The question is which of 11 crystals that contain nitrogen has a minimum direct gap of 2.9 eV, within 0.1 eV. I calculated the minimum direct gap with HSE06 in VASP, one candidate at a time. Structural relaxation was done separately, with r2SCAN, before any of these values were calculated. The mean atomic mass is already known for every candidate:

```
candidate	mean atomic mass (u)
ScAlN2 (P3m1)	25.0
AlIn5N6 (P3m1)	57.1
Sc3InN4 (P4/mmm)	38.2
AlB3PN3 (Cm)	16.6
AlB2N3 (Imm2)	15.1
Ga2PN (Pmc2_1)	46.1
Sc4AlInN6 (C2/m)	33.8
Sc3Ga2InN6 (C2)	39.4
AlIn5N6 (R3)	57.1
AlGaIn2N4 (P3m1)	47.8
CaSiN2 (I-42d)	24.0
```

What helps here is that, in earlier results for crystals that contain nitrogen, a higher mean atomic mass has mostly come with a smaller minimum direct gap. So the mean atomic mass can guide which one to check.

First up: CaSiN2, with a minimum direct gap of 5.6 eV.

That's above the target. Next is AlGaIn2N4, whose mean atomic mass is higher at 47.8 u, and it gives 1.5 eV.

A straight-line fit to the last two points suggests a mean atomic mass of about 39.7 u. That makes Sc3Ga2InN6 (39.4 u) the best remaining pick, and it comes out at 2.9 eV.

It's within the tolerance, so this is the one. Total: three runs.